I looked for the biaxial strain in the (0001) plane at which the mean nearest-neighbour distance of Ti2Mo2Te7Se (P3m1) reaches 2.7158 Å, within 0.0006 Å, by calculating it with rev-vdW-DF2 in Quantum ESPRESSO. Only -2.4, -1.6, -0.8 and 0 % can be used as settings.

The first run, at 0 %, gives 2.7248 Å. At this point the result was too high. It is known that stretching a crystal usually moves its atoms apart, so the next run used −0.8 % and gave 2.7198 Å.

Drawing a straight line through the two most recent results puts the target at roughly −1.44 %. The nearest setting I can use is −1.6 %. It gives 2.7156 Å. This is within the tolerance of the target, so I stopped the search here.